Setting biaxial strain in the (001) plane to reach a chosen volume per atom in Ti2NbN3 (Immm)

At which biaxial strain in the (001) plane does the volume per atom of Ti2NbN3 (Immm) reach 10.037 Å³, within 0.010 Å³? This is determined here through r2SCAN calculations in VASP. The admissible settings are limited to 0, +0.75, +1.5 and +2.25 %.

Starting at 0 %, the value obtained is 9.944 Å³. At this stage the result is too low. It is known that stretching a crystal usually gives it more volume. The search therefore moves to +0.75 %, where the value is 10.039 Å³. This meets the target within the tolerance. The search concludes after two runs. An interpolation between the runs places the exact value of 10.037 Å³ at approximately +0.734 %.